Target: a formation energy of −0.476 eV/atom, within 0.100 eV/atom. Candidates: 14 crystals of three elements. Method: PBEsol in GPAW, one candidate per run.

For each candidate, the mean atomic mass is known in advance. The table lists it.

| candidate | structure | mean atomic mass (u) |
|---|---|---|
| MgTa2O6 | P4_2/mnm | 54 |
| Mn2AlB2 | Cmmm | 32 |
| Re3SnC | Pm-3m | 138 |
| LaIn2Fe | Cmmm | 106 |
| GaAlAs2 | Cm | 62 |
| Fe4Co5Ni | Cmmm | 58 |
| SiSn3O8 | Pmm2 | 43 |
| Al4AuPd | Cccm | 69 |
| Cu2PtRh | C2/m | 106 |
| AlGa5As6 | P3m1 | 69 |
| TiVO4 | P-42_1m | 27 |
| Si7SnC4 | Cm | 30 |
| Cd3S3O10 | P2_1 | 37 |
| YHSe | P-6m2 | 56 |

Earlier results for crystals of three elements show that those with a higher mean atomic mass mostly have a higher formation energy. This guides the choice of candidates. The first candidate is Re3SnC. Its formation energy comes out as 0.453 eV/atom. Too high. A crystal with a lower mean atomic mass is chosen, LaIn2Fe (106 u), and gives −0.212 eV/atom. The value is too high. The candidate Al4AuPd has a lower mean atomic mass, 69 u, and its result is −0.410 eV/atom. This matches −0.476 eV/atom within the tolerance. The search ends here.